We are looking for a crystal among 10 crystals of space group R-3m whose transverse speed of sound is 3.70 km/s, give or take 0.06 km/s. Each candidate is calculated separately with SevenNet-l3i5 in SevenNet 0.13.0. From earlier calculations we already know the mean nearest-neighbour distance of every candidate. The values are collected here:

| candidate | mean nearest-neighbour distance (Å) |
|---|---|
| Cu3Ru2 | 2.59 |
| Sn2Te3Se | 2.89 |
| KYF4 | 2.33 |
| BaPt4O8 | 2.13 |
| TiMo2B6 | 1.97 |
| FePdSi4 | 2.32 |
| Pb2SeS | 3.04 |
| Sc2GeTe2Se2 | 2.68 |
| Ta2BP | 2.35 |
| ZrGeN2 | 2.32 |

We can use a trend from earlier results here. For crystals of space group R-3m, those with a larger mean nearest-neighbour distance mostly have a lower transverse speed of sound.

The first candidate is Sc2GeTe2Se2, and its transverse speed of sound comes out as 1.23 km/s. To bring the result up, we choose TiMo2B6, whose mean nearest-neighbour distance of 1.97 Å is smaller. Its result is 3.69 km/s. This crystal meets the target of 3.70 km/s within the tolerance, so we stop after two runs.